## Search for a specified minimum direct gap in crystals of space group P2_1/c

Which of 9 crystals of space group P2_1/c has a minimum direct gap of 0.84 eV, within 0.10 eV? We answer this by calculating the minimum direct gap of one candidate after another with PBEsol in the unnamed code.

Earlier calculations give the volume per atom for every candidate, as listed in the following table.

```
candidate  volume per atom (Å³)
Ca2GeO4                  14.128
Sb2Se5                   28.657
CuP2                     15.595
Ca2SnO4                  15.070
Ca2SiO4                  13.322
ZrSiO4                   10.026
SnO2                     13.912
LaScAl2O6                12.232
LiAgF4                   13.384
```

The choice of candidates follows a trend from earlier results for crystals of space group P2_1/c: a larger volume per atom mostly comes with a smaller minimum direct gap. As the first candidate, LiAgF4 has a minimum direct gap of 1.63 eV. The value is too high. We therefore turn to CuP2, whose volume per atom is larger at 15.595 Å³, and obtain 0.80 eV. It is the crystal that was looked for, and the search ends here.